Matching a wanted formation energy within crystals that contain aluminium

MACE-MPA-0 calculations in MACE 0.3.16, one candidate at a time, seek a formation energy of −0.66 eV/atom (within 0.09 eV/atom) among 12 crystals that contain aluminium.

Earlier calculations provide the volume per atom of every candidate, listed below.

```
candidate           volume per atom (Å³)
LuSc3AlN5 (R3m)                    11.27
Al3FeCo4 (P4/mmm)                  11.66
AlIn2SbP2 (Imm2)                   27.34
AlCdCoRu (P4mm)                    14.56
Al2Au (I4/mcm)                     17.74
Hf2Al3Rh (R-3m)                    16.86
Al3CuP2Te2 (P-4m2)                 24.18
BeAl2O4 (P2_1/m)                   10.64
Al3Ni (R-3m)                       14.46
AlGa2AsP2 (P3m1)                   21.69
KTaAlBiO6 (P4mm)                   12.29
SrAl2PbO6 (R32)                    11.10
```

In earlier results for crystals that contain aluminium, the formation energy is mostly higher where the volume per atom is larger. Candidates are chosen accordingly.

1. The first candidate is AlIn2SbP2, with a formation energy of −0.23 eV/atom.
2. The result is too high, so Al3CuP2Te2 follows, with a smaller volume per atom of 24.18 Å³. It yields −0.45 eV/atom.
3. A linear estimate from the last two results places the target near a volume per atom of 21.16 Å³. The closest remaining candidate is AlGa2AsP2, at 21.69 Å³, giving −0.47 eV/atom.
4. Since the value is too high, the search moves to a smaller volume per atom: Hf2Al3Rh (16.86 Å³), giving −0.69 eV/atom.

The value falls inside the tolerance, so the search stops with this crystal.